The question is which of 10 crystals that contain hafnium has a shear modulus of 115 GPa, within 3 GPa. The shear modulus is calculated with PET-OMat-S in UPET, one candidate at a time. For reference, the table gives the formation energy of all candidates. The numbers are from earlier calculations.

<table>
<tr><th>candidate</th><th>structure</th><th>formation energy (eV/atom)</th></tr>
<tr><td>Zr3HfTiN5</td><td>Imm2</td><td>-1.79</td></tr>
<tr><td>HfVSi2</td><td>Pmn2_1</td><td>-0.59</td></tr>
<tr><td>HfTiN2</td><td>P4/mmm</td><td>-1.78</td></tr>
<tr><td>HfCo6SiGe5</td><td>P6mm</td><td>-0.33</td></tr>
<tr><td>Zr7HfS4</td><td>Cm</td><td>-1.07</td></tr>
<tr><td>Zr2Hf3TiN6</td><td>P2/m</td><td>-1.79</td></tr>
<tr><td>Zr2HfNi3</td><td>Amm2</td><td>-0.49</td></tr>
<tr><td>Hf2Cr3N5</td><td>I4/mmm</td><td>-0.97</td></tr>
<tr><td>HfTiN</td><td>Pm</td><td>-1.31</td></tr>
<tr><td>YHfFe4</td><td>F-43m</td><td>-0.14</td></tr>
</table>

Candidates are chosen with one trend in mind. In earlier results for crystals that contain hafnium, those with a higher formation energy mostly show a lower shear modulus. The search starts with HfVSi2. The result is 96 GPa. This lies below the target. Next is Hf2Cr3N5, whose formation energy is lower, at -0.97 eV/atom. Its result is 116 GPa. This crystal reaches 115 GPa within the tolerance. The search stops here.